We wish to know the pressure at which the effective electron mass of H2C5S2N2 (P2_1/c) comes to 2.7 mₑ, give or take 0.1 mₑ. Calculations with r2SCAN+D3(BJ), carried out in the unnamed code, will settle the question. The settings at which a run can be made are 0, 2, 4 and 6 GPa, and none besides.

Starting at 0 GPa, the result is 3.1 mₑ. The opening run, at an extreme setting, gave too high a value. That leaves settings on a single side. Next is 4 GPa, with a result of 2.3 mₑ.

A linear estimate from the last two runs puts the target at roughly 2.0 GPa. The nearest setting we can use is 2 GPa, and there the result is 2.7 mₑ. This lies within the tolerance, so we are finished after three runs.

The runs described above are listed in the table below, in the order in which they were carried out.

```
pressure (GPa)  electron mass (mₑ)
0                              3.1
4                              2.3
2                              2.7
```